The aim is the share of Zn replaced by Mg at which Zn2CdHgSe4 (Pmm2) has a band gap of 0.943 eV (tolerance 0.030 eV). Runs were done with PBE in VASP. The setting can only take the values 0, 25, 50, 75 and 100 %.

I began at 0 % and got 0.259 eV. Result of the first run is too low, and it was taken at the outermost setting. The search therefore continues on the only side left, with 25 %, giving 0.416 eV. Right direction, too short. Going further, to 50 %, gives 0.625 eV.

Continuing in the same direction to 75 % gives 0.761 eV. Not far enough yet, so further along at 100 %. Result: 0.931 eV. That is close enough to 0.943 eV to be within the tolerance, so no further runs are needed.

For reference, here are the runs in the sequence they were done.

```
share replaced (%)  band gap (eV)
0                           0.259
25                          0.416
50                          0.625
75                          0.761
100                         0.931
```